Candidate search by band gap across crystals of space group Cm

Question: which of 14 crystals of space group Cm has a band gap of 0.529 eV, within 0.100 eV? The band gap is calculated for one candidate at a time with B3LYP in VASP. Relaxation of the crystal structures had been carried out with PBEsol beforehand.

Listed below is the mean atomic mass of each candidate, known in advance.

```
candidate    mean atomic mass (u)
Al6Sb2As3P                   55.1
NbVO5                        32.0
ScAl3N4                      22.7
Al3Ga2InAs6                  65.4
Sc2AlInN4                    36.0
Sc3AlGa2N6                   32.1
GaInO3                       46.5
AlGaIn4As6                   83.8
Sc2FeBiO6                    45.1
ZrHfTi2O8                    41.1
Co2WSiO7                     40.2
TaNb3Sb2As2                 106.6
YSc2In3N6                    50.6
Zn5Se2S3                     58.1
```

Earlier results for crystals of space group Cm show that those with a higher mean atomic mass mostly have a smaller band gap. This guides the choice of candidates.

First up is Sc2AlInN4, at 2.908 eV. The value is above target. A higher mean atomic mass should help, so AlGaIn4As6 (mean atomic mass 83.8 u) was run next and gives 1.206 eV. From the last two results, a linear estimate calls for a mean atomic mass of roughly 102.8 u. Next is TaNb3Sb2As2, with 106.6 u, returning 0.536 eV. That matches the target of 0.529 eV, and the search ends after three runs.